Which biaxial strain in the (100) plane gives HfTiAg (I4mm) a strain normal to the plane of -0.90 %, within 0.09 %? We find out by calculation with PBEsol in VASP. Only the settings -1, -0.5, +0.5 and +1 % are open to us.

The search starts at +0.5 %, which gives -0.45 %. At this point the value is too high. A known fact helps here: a crystal that is stretched in a plane usually gets thinner across it. It points the search toward +1 %. The value for +1 % is -0.88 %. That result is close enough to the target of -0.90 %. The search stops here.